Goal: find the pressure at which the volume per atom of Si3N4 (I-43d) reaches 9.46 Å³, within 0.03 Å³. Calculations with SevenNet-0 in SevenNet 0.13.0. The grid of settings is fixed at 0, 4, 8, 12 and 16 GPa, so every run has to use one of these.

First run at 0 GPa gives 9.73 Å³. Current result: too high. Because pressure lowers the volume per atom, 4 GPa is the setting to try next. The run gives 9.59 Å³. The last two runs put the target at about 7.7 GPa on a straight line. The closest setting, 8 GPa, gives 9.45 Å³. That meets the target of 9.46 Å³ within tolerance. Search closed after three runs.